Aim: find the pressure at which HfS2 (CdI2 type) has a volume per atom of 18.4 Å³, within 0.2 Å³. Method: PBE+D3(BJ), run in the unnamed code. No setting other than -1, 0, 0.3, 0.7, 1.5, 3, 5, 7.5 and 10 GPa can be run.

The first run, at 0 GPa, gives 21.6 Å³. So far the result is too high. It is known that pressure lowers the volume per atom. The search therefore moves to 3 GPa, which gives 20.2 Å³. The last two runs, joined by a straight line, point to about 6.86 GPa. The run is made at 7.5 GPa, the nearest setting, and gives 18.9 Å³. Drawing a straight line through the last two results puts the target near 9.23 GPa. At 10 GPa, the nearest available, the value is 18.4 Å³. This is close enough, and the search ends.